This section finds the biaxial strain in the (010) plane giving MnCoNiPd (Pmm2) a volume per atom of 12.125 Å³, within 0.010 Å³, using PBEsol calculations in GPAW. No runs are provided outside the set -1, 0, +1 and +2 %.

Starting value: 12.423 Å³ at +2 %. +1 % is chosen next. The value so far is too high, and stretching a crystal usually gives it more volume. The run with +1 % gives 12.334 Å³.

The last two runs, joined by a straight line, give an estimate of -1.3 %. At -1 %, the nearest setting available, the result is 12.128 Å³. That lies within the tolerance, so no further runs are made.